ZrNb3N4 (R-3m): the pressure required for a given volume per atom

For ZrNb3N4 (R-3m), the pressure was sought at which the volume per atom equals 10.869 Å³, within 0.010 Å³. The answer was obtained from PET-MAD-S 1.6 calculations in UPET. The settings at which runs are possible are limited to 0, 2, 4 and 6 GPa.

The first run, at 0 GPa, gave 11.129 Å³.

The run so far gave a value that is too high, and pressure lowers the volume per atom. This points towards 2 GPa, which was run next and gave 11.037 Å³.

A straight line through the last two runs reaches the target at about 5.7 GPa. The nearest available setting, 6 GPa, was run next and gave 10.867 Å³.

This lies within the tolerance, and the search was stopped after three runs.